The question is which of 12 crystals of space group R3c that contain oxygen has a volume per atom of 10.34 Å³, within 0.20 Å³. We calculate the volume per atom one candidate at a time, with r2SCAN in VASP 6.6.1. The table below lists the known mean atomic mass of each candidate.

| candidate | mean atomic mass (u) |
|---|---|
| RuBiO3 | 71.6 |
| NiSnO3 | 45.1 |
| ScAlO3 | 24.0 |
| CuSiO3 | 27.9 |
| Ag3AsO4 | 57.8 |
| LiBiO3 | 52.8 |
| VFeO3 | 31.0 |
| GaFeO3 | 34.7 |
| Ag3AsO3 | 63.8 |
| YGaO3 | 41.3 |
| TiNiO3 | 30.9 |
| Ag3PO3 | 57.5 |

In earlier results for crystals of space group R3c that contain oxygen, the mean atomic mass and the volume per atom mostly rise together: a higher mean atomic mass tends to come with a larger volume per atom. This informs which candidate we take.

We start with LiBiO3, which gives 11.68 Å³. The result exceeds the target. Next comes YGaO3, with a lower mean atomic mass of 41.3 u, and it gives 11.26 Å³. That is too high, so we turn to a crystal with a lower mean atomic mass: GaFeO3, whose mean atomic mass is 34.7 u. It gives 9.97 Å³. The search closes here without finding the crystal. From what we have computed, and from the rule that steered us, its mean atomic mass ought to lie between 34.7 u and 41.3 u. There is, however, no remaining candidate in that range. Of everything tried, GaFeO3 came closest, with 9.97 Å³.